Mg2Zn3O5 (R-3m): setting the lattice parameter a by pressure

The question is which pressure brings the lattice parameter a of Mg2Zn3O5 (R-3m) to 2.991 Å, within 0.003 Å. Calculations with PBE in VASP answer it. Runs are possible only at 0, 3, 6 and 9 GPa.

The search starts at 0 GPa. The result is 3.043 Å. The value so far is too high. It is known that pressure usually shortens the lattice parameters. This points to 6 GPa. The run there gave 3.008 Å.

A straight line through the last two runs reaches the target near 8.9 GPa. The nearest available setting is 9 GPa. It gives 2.992 Å. The result lies within the tolerance. No further runs are needed.